The task was to find the biaxial strain in the (111) plane that brought the volume per atom of SrTiO3 (cubic perovskite) to 11.52 Å³, within 0.03 Å³. Calculations were done with PET-OMAD-S in UPET. The search was limited to the settings for which runs were possible, namely -3, -2, -1 and 0 %.

We started at 0 %, which gave 11.77 Å³. So far the value had been too high. As stretching a crystal usually gives it more volume, the search continued at −2 %, where the result was 11.46 Å³. The target lay between the results at −2 % and 0 %, so the next run was at −1 %, between them. It gave 11.61 Å³. The search ended without a match. −2 % and −1 % were adjacent settings whose results bracketed 11.52 Å³, yet both fell outside the tolerance. −2 % came closest with 11.46 Å³. Linear interpolation put the target at roughly −1.6 %.